## Selecting from films with (010) faces by minimum direct gap

In this example we search 9 films with (010) faces for a minimum direct gap of 3.5 eV, allowing 0.1 eV, and we calculate the minimum direct gap of one candidate at a time with PBE in VASP.

The table below gives the mean nearest-neighbour distance of every candidate, taken from earlier calculations.

| candidate | crystal structure | film | mean nearest-neighbour distance (Å) |
|---|---|---|---|
| AlIn2As2P(010) | Cm | 4.2 Å | 2.44 |
| YNbO4(010) | C2/c | 16.6 Å | 1.95 |
| GaInN2(010) | Cm | 8.5 Å | 1.98 |
| ZrTiO4(010) | P2_12_12 | 7.7 Å | 1.93 |
| Li2ZrO3(010) | C2/c | 13.6 Å | 2.00 |
| AlGa2As2N(010) | Imm2 | 7.7 Å | 2.19 |
| Al4As3P(010) | Cm | 4.0 Å | 2.37 |
| HfTiO4(010) | P2_1/m | 7.3 Å | 1.88 |
| Y2ScNbO7(010) | Cm | 4.8 Å | 1.95 |

Earlier results for films with (010) faces show that those with a larger mean nearest-neighbour distance mostly have a smaller minimum direct gap, and this guides our choice among the candidates.

Beginning with Y2ScNbO7(010), we find a minimum direct gap of 3.2 eV.

As the last result is too low, we pick HfTiO4(010), whose mean nearest-neighbour distance of 1.88 Å is smaller, and find 3.5 eV.

That falls within the tolerance, so the search ends here with this crystal after two runs.